**A search over biaxial strain in the (001) plane for a chosen effective hole mass of ScSbTe2Se (P2_1/m)**

For ScSbTe2Se (P2_1/m), the question was at which biaxial strain in the (001) plane its effective hole mass would equal 0.522 mₑ, to within 0.003 mₑ. Runs with r2SCAN+D3(BJ) in VASP were made to answer it. Only the settings -4.5, -3, -1.5 and 0 % were available for the runs.

The first run, at 0 %, gave 0.489 mₑ. Since the first run was at the limit of the range and gave too low a value, every remaining candidate lay on one side of it. The following run used -3 % and returned 0.523 mₑ. That value was close enough to 0.522 mₑ, and no further runs were made. In total the search took two runs.